For Si (diamond), which thickness of a hydrogen-capped film with (001) faces gives a minimum direct gap of 1.4 eV? A result within 0.1 eV counts. We find out with PBEsol in VASP 6.6.1. Pick from 4.1, 8.2, 12.2 and 16.3 Å. Those are the only settings we can run.

Our first setting is 4.1 Å. It gives 2.4 eV. The first run sat at one end of the settings, and the value was too high. There is nowhere to go but the other way. So the next run uses 12.2 Å, which gives 1.0 eV. One result at 4.1 Å and one at 12.2 Å bracket the target. So we go to 8.2 Å, in between. It gives 1.4 eV. The search ends here, after three runs, since this result meets the target within the tolerance.